At what share of Si replaced by Sn does the volume per atom of TiSi3O8 (P3m1) reach 24.28 Å³, within 0.40 Å³? Calculations with rigid-ion Morse in LAMMPS answer this. The choice of settings is fixed. Calculations can be done at 0, 33.3, 66.7 and 100 %, and at no other values.

The first run, at 0 %, gives 18.48 Å³.

The first run used the setting at one end of the range. Its result was too low. Only settings on one side remain, so 66.7 % comes next. It gives 24.22 Å³. That is close enough to 24.28 Å³. The search stops after two runs.